We looked for an effective hole mass of 1.364 mₑ, within 0.050 mₑ, among 13 crystals of two elements. One candidate at a time was calculated with GLLB-SC in GPAW. The geometries come from an earlier relaxation with r2SCAN. Previous calculations give the minimum direct gap of all candidates. They are summarised in the table that follows.

```
candidate         minimum direct gap (eV)
RbI (rock salt)                       7.3
CaSe (rock salt)                      5.0
ZnS (P3m1)                            3.7
AuCl (I4_1/amd)                       3.2
SnC (P6_3mc)                          1.2
SiSe2 (P6_222)                        2.0
NaBr (Cmcm)                           7.6
Li3Sb (P6_3/mmc)                      2.7
AuF (I4_1/amd)                        1.2
SnO2 (P4_2/nmc)                       3.1
BaS (rock salt)                       4.6
MgS (rock salt)                       6.3
PbS (rock salt)                       1.2
```

Among crystals of two elements, a larger minimum direct gap mostly goes with a larger effective hole mass, according to earlier results. We use this to guide the search. The first candidate was SiSe2, with an effective hole mass of 0.944 mₑ. With the result below the target, we turned to ZnS, whose minimum direct gap of 3.7 eV is larger. It yielded 0.428 mₑ. For ZnS, the result went in the wrong direction. The minimum direct gap alone therefore does not settle the outcome. Since the value was below the target, we chose a crystal with a larger minimum direct gap. The choice was RbI, at 7.3 eV, which gave 1.411 mₑ. It is therefore the crystal that was looked for. The search required three runs.